For NbP (I4_1md), the lattice parameter a depends on the share of P replaced by Se. The aim is a lattice parameter a of 3.365 Å, within 0.001 Å. We calculate it with PET-OMat-S in UPET 0.3.1. Only the settings 0, 5.56, 10 and 25 % can be computed. Values between them are not available.

A first calculation at 5.56 % yields 3.360 Å.

This is too low. One run does not show which way to go. A second run is therefore made at 0 %. It gives 3.353 Å.

The last two runs define a straight line. It meets the target at roughly 9.5 %. The closest setting available is 10 %, with a result of 3.365 Å.

That value falls within the tolerance, and the search stops here.